Crystals that contain tin: search for a given band gap

We searched 11 crystals that contain tin for one with a band gap of 2.2 eV (within 0.1 eV). Candidates were calculated one after another with PBE0@PBE in GPAW. The crystal structures had been relaxed with r2SCAN before these calculations.

The mean atomic mass was already known for every candidate and is listed below.

\begin{tabular}{lrr}
\hline
candidate & structure & mean atomic mass (u) \\
\hline
SnSiO4 & Cc & 35.13 \\
SnPbSb2Cl2O4 & Amm2 & 70.43 \\
HfCd4SnO8 & P2/m & 62.49 \\
Si2GeSnO8 & Pm & 31.29 \\
NaSnP & P6\_3mc & 57.56 \\
Cs2SnPbBr4Cl2 & I4/mmm & 98.22 \\
BaSrZrSnO6 & I-4 & 53.09 \\
LaNbSn2O6 & R-3 & 56.52 \\
Sr2Zr3SnO9 & P4/mmm & 47.44 \\
Hf2SiSnO8 & Cmm2 & 52.65 \\
SiGe2Sn3N8 & Pm & 45.82 \\
\hline
\end{tabular}

Among crystals that contain tin, a higher mean atomic mass had mostly gone with a smaller band gap in earlier results, and we chose candidates accordingly.

A first calculation for SnSiO4 gave 5.6 eV.

This was too high, so a crystal with a higher mean atomic mass came next: SnPbSb2Cl2O4, whose mean atomic mass is 70.43 u. It gave 3.4 eV.

Too high. The next candidate, Cs2SnPbBr4Cl2, had a higher mean atomic mass of 98.22 u and came out at 2.2 eV.

That matched the target of 2.2 eV, and no further crystals were checked.